The question was at which pressure the lattice parameter a of In2CdGeO6 (P-6m2) reached 3.480 Å, within 0.003 Å. It was answered with MACE-MPA-0 calculations in MACE 0.3.16. Runs were available for 0, 5, 10 and 15 GPa, and only for these.

The first run, at 15 GPa, gave 3.465 Å.

It is known that pressure usually shortens the lattice parameters. With the value too low, 5 GPa was chosen next and gave 3.501 Å.

The straight line through the last two points crossed the target at about 10.8 GPa. At 10 GPa, the nearest setting, the result was 3.482 Å.

This was within the tolerance, and the search ended after three runs.

The runs described above are listed below in the order in which they were carried out.

```
pressure (GPa)  a (Å)
15              3.465
5               3.501
10              3.482
```